The question here is at which share of Ga replaced by Al the volume per atom of Ga3In4As7 (C2) reaches 27.007 Å³, within 0.010 Å³. We answer it with PBE calculations in CP2K. The available settings are limited to 0, 33.3, 66.7 and 100 %.

We start at 33.3 % and get 27.134 Å³. Too high so far. To see which way the value moves, we make a second run at 66.7 %, which gives 27.002 Å³. The result falls within the tolerance, so the search is finished after two runs. If we interpolate between the runs, the value would be exactly 27.007 Å³ at roughly 65.4 %.